The aim is to find which of 10 crystals of three elements has a minimum direct gap of 2.252 eV, within 0.100 eV. The minimum direct gap is calculated for one candidate at a time with G0W0@PBEsol in VASP 6.6.1. The crystal structures had been relaxed with PBEsol before these calculations.

For all candidates the mean atomic mass is known in advance. The values are:

| candidate | structure | mean atomic mass (u) |
|---|---|---|
| CdSnO3 | R32 | 55.82 |
| ScCuS2 | P3m1 | 43.16 |
| Al4SbAs3 | P-43m | 56.81 |
| MgMoN2 | P6_3/mmc | 37.07 |
| HfPtGe | half-Heusler | 148.73 |
| ScGaN2 | P-3m1 | 35.67 |
| AlIn3P4 | P-43m | 61.92 |
| TiPtGe | half-Heusler | 105.19 |
| CaSnO3 | cubic perovskite | 41.36 |
| BeSO4 | I-4 | 17.51 |

For crystals of three elements, earlier results indicate that the minimum direct gap is mostly smaller when the mean atomic mass is higher. This rule guided the next choice. Starting with BeSO4, the calculated minimum direct gap is 10.527 eV. The result is too high, so a crystal with a higher mean atomic mass is chosen next: HfPtGe, with 148.73 u. It gives 1.671 eV. The result is too low, so a crystal with a lower mean atomic mass is chosen next: TiPtGe, with 105.19 u. It gives 2.222 eV. With this result the search is complete: this crystal is the one required.